### Picking a crystal from crystals that contain hafnium by its longitudinal speed of sound

We search 12 crystals that contain hafnium for a longitudinal speed of sound of 6.90 km/s, within 0.10 km/s, running PET-OMat-S in UPET 0.3.1 for one candidate at a time.

Here are the candidates with their known mean atomic masses:

| candidate | structure | mean atomic mass (u) |
|---|---|---|
| ZrHfTi4N6 | P3m1 | 45.4 |
| HfTi2C2N | I4mm | 52.0 |
| HfTaSi2 | Pmmm | 103.9 |
| ZrHf2MoC4 | C2/m | 74.0 |
| Hf4TiNbN6 | P3m1 | 78.2 |
| Zr2HfMoSi4 | Pm | 71.2 |
| Zr5Hf2CN6 | Cm | 64.9 |
| HfNi4Sn | F-43m | 88.7 |
| HfCo3 | R-3m | 88.8 |
| Hf2Ti3CN4 | C2/m | 56.9 |
| HfMoN2 | P312 | 75.6 |
| ZrHf2Ge2O10 | R3m | 50.2 |

We choose candidates with one rule in mind: in earlier results for crystals that contain hafnium, those with a higher mean atomic mass mostly had a lower longitudinal speed of sound. First up is Hf4TiNbN6, which gives 6.17 km/s. The result is below the target, which points to a crystal with a lower mean atomic mass. For Zr5Hf2CN6, with a mean atomic mass of 64.9 u, the value obtained is 6.89 km/s. This is the crystal we were looking for, so the search ends here.